**Adjusting biaxial strain in the (0001) plane to reach a target density in Sc2Te2Se (P-6m2)**

To find the biaxial strain in the (0001) plane at which Sc2Te2Se (P-6m2) has a density of 4.55 g/cm³ within 0.02 g/cm³, runs at several settings are calculated with PBE in ABINIT. Calculations are available only at -2, -1, 0, +1 and +2 %.

The first run, at +2 %, gives 4.40 g/cm³. The value found up to this point is too low. Stretching a crystal usually lowers its density, so the search moves to 0 %, where the result is 4.56 g/cm³. The result is within the tolerance, and with that the search is complete after two runs.